The biaxial strain in the (001) plane that gives HfO2 (P2_1/c) a chosen band gap

At what biaxial strain in the (001) plane does HfO2 (P2_1/c) have a band gap of 4.003 eV, within 0.008 eV? PBE runs in GPAW are used to find out. Runs are possible only at -1.5, -0.75, 0, +0.75 and +1.5 %.

The first run, at +1.5 %, gives 3.970 eV. Run one took an extreme setting and fell short. Settings on one side are all that is left. Trying 0 % gives 4.034 eV.

A straight line through the last two runs reaches the target near +0.73 %. The nearest available setting is +0.75 %, which gives 4.000 eV. Here the search ends, since the result is within the tolerance.